We searched 13 nickel-doped crystals for a substitution energy of 0.710 eV within 0.040 eV, running SevenNet-l3i5 in SevenNet on one candidate at a time. Values of change in volume per atom for all candidates were already available from earlier calculations:

| candidate | crystal structure | defect | change in volume (%) |
|---|---|---|---|
| PtSn2 | fluorite | Ni-doped, cell of 24 atoms | -1.3 |
| TiCo2 | cubic Laves | Ni-doped, cell of 24 atoms | -0.2 |
| AlGa2As3 | I-4m2 | Ni-doped, cell of 30 atoms | -1.7 |
| Ga5Pd | I4/mcm | Ni-doped, cell of 24 atoms | -2.1 |
| AlIr | CsCl type | Ni-doped, cell of 32 atoms | -0.5 |
| CaCoAgAs2 | I-4m2 | Ni-doped, cell of 30 atoms | -0.1 |
| W | bcc | Ni-doped, cell of 32 atoms | -0.6 |
| Co4Si3Ge | R3 | Ni-doped, cell of 32 atoms | 0.3 |
| Co8Si7Ge | R3 | Ni-doped, cell of 32 atoms | 0.3 |
| YPtBi | half-Heusler | Ni-doped, cell of 24 atoms | -1.5 |
| Li2FeCoP2 | P-4m2 | Ni-doped, cell of 24 atoms | -4.3 |
| W2MoSi6 | C2/m | Ni-doped, cell of 45 atoms | -0.2 |
| CoSi | P2_13 | Ni-doped, cell of 32 atoms | 0.3 |

We relied on a trend seen earlier for nickel-doped crystals, where those with a larger change in volume per atom mostly had a lower substitution energy.

We started with Ni-doped Ga5Pd, which gave 0.528 eV. This was too low, so the next candidate had a smaller change in volume per atom: Ni-doped Li2FeCoP2, at -4.3 %. It gave 0.692 eV. It met the target of 0.710 eV, so no further crystals were examined.